Which of 11 crystals that contain scandium has an effective hole mass of 0.617 mₑ, to within 0.070 mₑ? The effective hole mass is calculated with PBE in the unnamed plane-wave code, one candidate at a time.

For each candidate the band gap has been calculated before, and the values are listed in the table.

| candidate | band gap (eV) |
|---|---|
| Sc2Al4GaInO12 (P-1) | 2.16 |
| Sc2TaNbO8 (C2) | 3.34 |
| ScPS4 (I-4) | 1.50 |
| YScTa2O8 (C2) | 3.84 |
| Y2Sc2AlIn3N8 (P2) | 1.10 |
| Y2ScInN4 (R-3m) | 0.86 |
| LuScO3 (R-3c) | 3.08 |
| Sc2O3 (P-3m1) | 3.42 |
| Sc2AlGaInN5 (Cm) | 1.75 |
| LuScSi2O7 (C2) | 4.64 |
| ScBS2O (Cc) | 2.12 |

For crystals that contain scandium, earlier results indicate that the effective hole mass is mostly larger where the band gap is larger. We let this steer the search.

Take ScPS4 first. Its calculated effective hole mass is 1.802 mₑ. That is too high, so we turn to a crystal with a smaller band gap: Y2ScInN4, whose band gap is 0.86 eV. It gives 0.435 mₑ. Drawing a straight line through the two most recent results, we expect the target near a band gap of 0.95 eV. The closest remaining candidate is Y2Sc2AlIn3N8, at 1.10 eV, which yields 0.650 mₑ. So this is the crystal we were seeking, and no further candidates need be examined.